## Finding the thickness of a film with (10-10) faces at which BN (wurtzite) reaches a set electron affinity

The question is at which thickness of a film with (10-10) faces the electron affinity of BN (wurtzite) comes to 2.594 eV, within 0.004 eV. The runs use PBE in ABINIT. Calculations can be done at 4.4, 6.6, 8.9 and 11.1 Å and at no other setting.

At 8.9 Å, the first run gives 2.583 eV. This is too low. The direction is not yet known, so a second run is made at 6.6 Å. It gives 1.286 eV. The last step went the wrong way. The next run is at 11.1 Å, on the other side. It gives 2.592 eV. The target 2.594 eV is met within the tolerance. The search ends here.